## A target band gap among crystals that contain zirconium

This brief searches 11 crystals that contain zirconium for a band gap of 0.99 eV within 0.10 eV. Candidates are calculated one by one with PBEsol in CP2K 2026.2.

Earlier calculations supply the mean nearest-neighbour distance for the candidates, tabulated here.

| candidate | mean nearest-neighbour distance (Å) |
|---|---|
| ZrNb4N5 (C2/m) | 2.18 |
| Zr2Fe2AsI (R3m) | 2.51 |
| ZrCoBi (half-Heusler) | 2.68 |
| ZrNi2Sb (P6_3/mmc) | 2.58 |
| ZrGeO4 (C2/m) | 1.86 |
| KLaZr2O6 (P4/mmm) | 2.22 |
| ZrVF6 (Fm-3m) | 2.02 |
| Zr3VC4 (Pm-3m) | 2.28 |
| BaZrGe2 (Pmn2_1) | 2.81 |
| Sr2ZrHfO6 (R3m) | 2.18 |
| ZrCd2 (I4/mmm) | 3.05 |

For crystals that contain zirconium, earlier data link a larger mean nearest-neighbour distance to a smaller band gap in most cases, and this steers the selection.

First comes Zr3VC4. Its band gap is 0.00 eV.

That is too low. The next candidate has a smaller mean nearest-neighbour distance: ZrVF6 (2.02 Å), which gives 1.08 eV.

That matches the target of 0.99 eV within the tolerance, so this is the crystal looked for, found after two runs.